Locating a specified maximum zone-centre phonon frequency without LO shift among crystals that contain tellurium

This memo records a search among 12 crystals that contain tellurium for a maximum zone-centre phonon frequency without LO shift of 233 cm⁻¹ within 10 cm⁻¹, calculating one candidate at a time with SevenNet-l3i5 in SevenNet.

Volume per atom for each candidate, from earlier calculations:

\begin{tabular}{lr}
\hline
candidate & volume per atom (Å³) \\
\hline
BaLiBiTeO6 (F-43m) & 13.128 \\
TaTeF2 (P4/mmm) & 22.879 \\
NaBiTeO (P4/nmm) & 22.893 \\
CdPb2Te3 (P-3m1) & 33.106 \\
ZrSnTe3 (R3m) & 37.536 \\
BeHg2Te2Se (I-4m2) & 29.620 \\
Zn5TeSe2S2 (Imm2) & 23.336 \\
Hg3Te2S (P-3m1) & 26.453 \\
Ga2In2Te3Se (Fmm2) & 30.663 \\
LaTe (rock salt) & 34.198 \\
NiMo6Te8 (R-3) & 23.294 \\
Hg2TeSe (R3m) & 33.962 \\
\hline
\end{tabular}

Earlier results for crystals that contain tellurium show that a larger volume per atom mostly goes with a lower maximum zone-centre phonon frequency without LO shift. This guides the choice among crystals that contain tellurium.

Candidate 1: NaBiTeO. Result: 398 cm⁻¹.

The result is above the target, so the next candidate has a larger volume per atom: BeHg2Te2Se, at 29.620 Å³. It gives 415 cm⁻¹.

The rule of thumb fails for BeHg2Te2Se, whose result moved away from the target. The volume per atom is not the sole influence. Further candidates follow. To bring the value down, a crystal with a larger volume per atom is taken: ZrSnTe3, at 37.536 Å³. Its result is 179 cm⁻¹.

A straight line through the last two results places the target at a volume per atom of about 35.725 Å³. Of the remaining candidates, LaTe is nearest, at 34.198 Å³, and gives 117 cm⁻¹.

The value for LaTe is further from the target than before, which the rule of thumb does not predict. Other factors besides the volume per atom apply, and the search proceeds. Since the value falls short of the target, Ga2In2Te3Se is chosen next for its smaller volume per atom of 30.663 Å³. Result: 227 cm⁻¹.

This crystal meets the target of 233 cm⁻¹ within tolerance. The search ends after five runs.